Volume per atom of Sr2TiRuO6 (P4/mmm) as a function of biaxial strain in the (100) plane

Sought: the biaxial strain in the (100) plane that gives Sr2TiRuO6 (P4/mmm) a volume per atom of 12.54 Å³, within 0.03 Å³. All runs were made with PET-OMat-S in UPET 0.3.1. No settings other than 0, +1.2, +2.4 and +3.6 % were considered in the calculations.

The first run, at 0 %, gives 12.33 Å³. The next run used +2.4 %, which gave 12.72 Å³. This setting was chosen on the side indicated by physics, since stretching a crystal usually gives it more volume and the preceding value was too low. The target is estimated at about +1.3 % by a straight line through the two latest runs. The nearest setting that can be used is +1.2 %, and it gives 12.52 Å³. The target 12.54 Å³ is thereby reached within the tolerance, and no further runs were made.

The runs are summarized in the following table in the order in which they were made.

| strain (%) | volume per atom (Å³) |
|---|---|
| 0 | 12.33 |
| 2.4 | 12.72 |
| 1.2 | 12.52 |